Among 12 crystals of space group R-3m, a crystal with an effective hole mass of 2.0 mₑ, within 0.1 mₑ, is sought. Each candidate is calculated in turn with LDA using VASP.

Earlier calculations give the following values of band gap for the candidates.

```
candidate   band gap (eV)
KLaO2                3.58
NaTlS2               0.65
SiGe                 0.32
RbLaO2               3.17
Cs2LiLuCl6           5.04
Na2CdSe2O6           3.82
Li5Br2Cl3            5.17
KTlTeCl6             2.13
AlCuO2               2.16
CsYTe2               0.96
RbKSn2O3             0.82
AlBN2                2.86
```

In earlier results for crystals of space group R-3m, the effective hole mass is mostly larger when the band gap is larger. This relation is used to select the next candidate.

The calculation for Na2CdSe2O6, chosen first, gives an effective hole mass of 4.4 mₑ.

This is above the target, so the next candidate has a smaller band gap: SiGe, with a band gap of 0.32 eV. It gives 0.2 mₑ.

A linear estimate based on the last two results points to a band gap of about 1.82 eV, and KTlTeCl6, the nearest remaining candidate at 2.13 eV, yields 2.0 mₑ.

The target of 2.0 mₑ is met by KTlTeCl6, at 2.0 mₑ. The search took three runs.